Looking through films that contain antimony for the ionisation energy we are after

The goal is an ionisation energy of 4.410 eV, within 0.030 eV. The candidates are 8 films that contain antimony. We compute them one by one using PBEsol in VASP 6.6.1. Earlier calculations already give the band gap for each candidate. The table shows them.

```
candidate	crystal structure	film	band gap (eV)
AlInSbN(11-20)	P3m1	3.9 Å	1.49
Al2GaSb2As(010)	Imm2	19.1 Å	0.46
Al3Ga2Sb5(11-20)	R3m	4.3 Å	1.24
In2SbP(11-20)	R3m	4.4 Å	1.46
Al5Sb4As(11-20)	R3m	4.3 Å	1.45
Na3SbS4(001)	I-43m	14.2 Å	2.00
CaAlCuSb2(11-20)	P3m1	4.4 Å	1.22
CdSb(010)	Pbca	12.4 Å	0.37
```

Earlier results for films that contain antimony show a trend. Those with a larger band gap mostly have a higher ionisation energy. We use this to guide the choice. Take AlInSbN(11-20) first. It gives 5.142 eV. Above target. We go to Al2GaSb2As(010), with its smaller band gap of 0.46 eV, and get 4.788 eV. The result is too high, so the next band gap should be smaller. CdSb(010) has 0.37 eV. It gives 4.410 eV. This is close enough to 4.410 eV. So this crystal is the one we wanted.